Selection of crystals of space group P-3m1 by band gap

The aim is to identify, among 10 crystals of space group P-3m1, a crystal whose band gap is 0.75 eV within 0.10 eV. Calculations with PBEsol+D3 in GPAW 26.7.0 are performed on one candidate at a time. The atomic positions and cell shapes were taken from earlier relaxations carried out with PBEsol. Each candidate's mean atomic mass has been determined previously and is shown below.

\begin{tabular}{lr}
\hline
candidate & mean atomic mass (u) \\
\hline
Mg2GeO4 & 26.5 \\
CaMg2Sb2 & 66.4 \\
CuAuO2 & 73.1 \\
Cd6Te5Se & 116.0 \\
Mg2ZnO3 & 27.0 \\
AgAuO2 & 84.2 \\
Mg2SiO4 & 20.1 \\
Zn6Te5Se & 92.4 \\
CuAuSb2 & 126.0 \\
BaMg2Sb2 & 85.9 \\
\hline
\end{tabular}

In crystals of space group P-3m1, a higher mean atomic mass has usually been associated with a smaller band gap. This observation, limited to crystals of space group P-3m1, guides the order in which candidates are examined. The initial candidate, CuAuSb2, gives a value of 0.00 eV. Because this value is below the target, the next calculation concerns Cd6Te5Se, whose mean atomic mass is lower, at 116.0 u. It returns 0.00 eV. As the result is too low, Zn6Te5Se is chosen next, its mean atomic mass of 92.4 u being lower. It produces 0.00 eV. This result is too low, so a crystal with a lower mean atomic mass is taken next: CuAuO2, whose mean atomic mass is 73.1 u. It gives 0.00 eV. Since the value falls short of the target, the search turns to a crystal with a lower mean atomic mass, namely CaMg2Sb2 (66.4 u). The result is 0.71 eV. CaMg2Sb2 meets the target with a value of 0.71 eV. The search required five runs.